A chosen ionisation energy sought among films that contain oxygen

Among 10 films that contain oxygen, one with an ionisation energy of 4.18 eV within 0.10 eV is sought. PBE calculations in VASP, one candidate at a time. Each candidate's mean nearest-neighbour distance is already known from earlier calculations:

| candidate | crystal structure | film | mean nearest-neighbour distance (Å) |
|---|---|---|---|
| LaLuO3(11-20) | – | 8 Å, La at the surface | 2.1792 |
| BaFe2P2O8(100) | P-1 | 12.1 Å | 1.7175 |
| ScNbO4(001) | I4_1/a | 10.6 Å | 1.9219 |
| SiO2(100) | P4_12_12 | 5.1 Å | 1.6374 |
| Sr2SO(11-20) | R-3m | 4.0 Å | 2.4516 |
| La2ScAlO6(11-20) | R-3 | 8.4 Å | 2.0111 |
| NbInO4(001) | P2/c | 5.2 Å | 1.9152 |
| MgO(001) | rock salt | 8.5 Å | 2.1146 |
| PbCO3(010) | Pnma | 5.2 Å | 1.5131 |
| MgZnO2(11-20) | P-6m2 | 7.0 Å | 1.9783 |

The search is guided by earlier results for films that contain oxygen: where the mean nearest-neighbour distance is larger, the ionisation energy is mostly lower.

Candidate 1 is ScNbO4(001), with an ionisation energy of 7.61 eV.

Above the target, so a larger mean nearest-neighbour distance is tried next. Sr2SO(11-20), at 2.4516 Å, gives 4.27 eV.

Match found after two runs: this crystal meets 4.18 eV within tolerance.